Tuning the ionisation energy of HfSiC2 (R3m) by thickness of a film with (11-20) faces

The thickness of a film with (11-20) faces at which HfSiC2 (R3m) has an ionisation energy of 3.64 eV (tolerance 0.01 eV) is determined from a series of PBEsol calculations with Quantum ESPRESSO. Calculations are available only at 6.6, 8.2, 9.8 and 11.5 Å.

The first run, at 9.8 Å, gives 3.78 eV. This is too high. The direction of the dependence is not yet known, so a second run is made at 11.5 Å. It gives 3.65 eV. This is within the tolerance of the target, and the search ends.